# A search among crystals of space group Ccce for a chosen lattice parameter a

We looked for a crystal with a lattice parameter a of 5.7329 Å, within 0.0400 Å, among 9 crystals of space group Ccce. Each candidate was calculated in turn with PBEsol in the unnamed code. The values of the mean atomic mass, known in advance for each candidate, are collected below.

| candidate | mean atomic mass (u) |
|---|---|
| Al4Co | 33.4 |
| NiSn4 | 106.7 |
| Bi2SeO6 | 65.9 |
| Al4Cu | 34.3 |
| Sr3Ir2O7 | 63.3 |
| Al4Pd | 42.9 |
| PtSn4 | 134.0 |
| PdSn4 | 116.3 |
| Al4Pt | 60.6 |

Earlier results for crystals of space group Ccce had shown that those with a higher mean atomic mass mostly had a larger lattice parameter a, and this guided the choice. The search began with Al4Pt, which gave 5.4519 Å. The value lay below the target. The next candidate therefore had a higher mean atomic mass: Bi2SeO6, with 65.9 u, which gave 5.7065 Å. This result met the target of 5.7329 Å within the tolerance, so the crystal sought had been identified after two runs.